**A numerical search through films that contain nickel for a wanted work function**

The question is which of 17 films that contain nickel has a work function of 3.47 eV, within 0.06 eV. I calculate the work function for one candidate at a time with r2SCAN in the unnamed code. Before starting, I collect the known mean nearest-neighbour distance of each candidate from earlier calculations in a table.

| candidate | crystal structure | film | mean nearest-neighbour distance (Å) |
|---|---|---|---|
| InNiAg(100) | I4mm | 6.3 Å | 2.5930 |
| NiPtSiGe(010) | – | 12 Å, Pt at the surface | 2.3502 |
| Al6Ni5Ru5Si4(110) | – | 10 Å, Si at the surface | 2.4630 |
| HfNiGe(110) | half-Heusler | 10.2 Å | 2.4559 |
| HfCoNiSi2(100) | I-4m2 | 3.7 Å | 2.2334 |
| Ti2CoNi2Si4(11-20) | P3m1 | 3.8 Å | 2.2621 |
| NiSi(001) | P2_13 | 11.2 Å | 2.3074 |
| Nb2Al3Ni(10-10) | P6_3/mmc | 13.3 Å | 2.5727 |
| Sc5NiAg4(110) | P4/mmm | 6.9 Å | 2.7894 |
| Ni3Ag2Sn2(010) | Cm | 10.0 Å | 2.5089 |
| NiPt3Si4(010) | P2_1/m | 8.8 Å | 2.3285 |
| NbNi4P2(001) | P4_2/mnm | 3.5 Å | 2.2836 |
| Zr2Ni(101) | I4/mcm | 10.0 Å | 2.6225 |
| NiPdGe(001) | P4/nmm | 12.4 Å | 2.4237 |
| LaNi2SiSn(100) | I4mm | 6.4 Å | 2.4216 |
| NiCuAgSn(110) | F-43m | 6.7 Å | 2.6137 |
| GaNiPdAs(010) | Pmn2_1 | 5.6 Å | 2.4065 |

For films that contain nickel, earlier results show the mean nearest-neighbour distance and the work function mostly moving in opposite directions: a larger mean nearest-neighbour distance, a smaller work function. I choose the candidates with this in mind. I start with NiCuAgSn(110). Its work function comes out as 4.62 eV. The last value is too high. I continue with Sc5NiAg4(110), whose mean nearest-neighbour distance of 2.7894 Å is larger, and get 3.47 eV. With this crystal the target is met, and I end the search after two runs.